Which biaxial strain in the (001) plane gives Mg3CdO4 (Pm-3m) the wanted density

The aim was to find the biaxial strain in the (001) plane at which the density of Mg3CdO4 (Pm-3m) reached 4.932 g/cm³, within 0.010 g/cm³. Calculations with PBEsol in VASP 6.6.1 were used. Runs were possible only at -2, -1, 0, +1 and +2 %.

Run 1 was made at −2 % and gave 4.992 g/cm³. The last value came out too high. As stretching a crystal usually lowers its density, the appropriate side was clear, and 0 % produced 4.875 g/cm³.

The last two results, joined by a straight line, pointed to about −1.0 %. The nearest setting was −1 %, which gave 4.934 g/cm³. As this lay within the tolerance, the search stopped here, having used three runs.